Using HSE06 in VASP, we calculate the band gap of 14 crystals that contain tin one by one until a value of 2.64 eV, within 0.20 eV, is found. All structures used here were relaxed beforehand with r2SCAN. The table below lists the known mean atomic mass of every candidate.

| candidate | structure | mean atomic mass (u) |
|---|---|---|
| Tl2SnI6 | Fm-3m | 143.21 |
| LaTaSn2O6 | Fm-3m | 65.33 |
| AuSn4 | I4_1/a | 134.36 |
| MnAu2Sn | Heusler | 141.90 |
| K2SnCl6 | Fm-3m | 45.51 |
| Mg4TiSnO8 | F-43m | 27.98 |
| Si3Ge11Sn2 | Pm | 70.04 |
| Cu3Sn | Pmmn | 77.34 |
| CsLaSn2O6 | P4/mmm | 60.52 |
| SnPb2Te2Se | Imm2 | 144.55 |
| Ag2HgSnTe4 | I-42m | 130.68 |
| Ge2Sn2TeSe3 | P4/mmm | 93.40 |
| CuAgHgSnS4 | I-4 | 77.37 |
| HfSnO4 | R-3m | 60.20 |

In crystals that contain tin, as earlier results show, those with a higher mean atomic mass mostly have a smaller band gap. The search is directed accordingly.

The first candidate is Cu3Sn, with a band gap of 0.00 eV. With the result below the target, we continue with K2SnCl6, whose mean atomic mass is lower at 45.51 u. It gives 3.78 eV. A linear estimate from the last two results places the target near a mean atomic mass of 55.11 u. The closest remaining candidate is HfSnO4 (60.20 u), which yields 3.79 eV. The calculation for HfSnO4 does not follow the rule of thumb, since the result moves away from the target. Other factors besides the mean atomic mass matter, so we continue. Since the result is too high, the next candidate should have a higher mean atomic mass. We choose Si3Ge11Sn2, with 70.04 u, and obtain 0.44 eV. A straight line through the last two results puts the target at a mean atomic mass of about 63.58 u. Of the crystals left, LaTaSn2O6 comes nearest, with 65.33 u, and gives 2.28 eV. The result lies below the target. Moving to a lower mean atomic mass, we calculate CsLaSn2O6 (mean atomic mass 60.52 u) and find 2.52 eV. This crystal is therefore the one that was sought, and the search ends after six runs.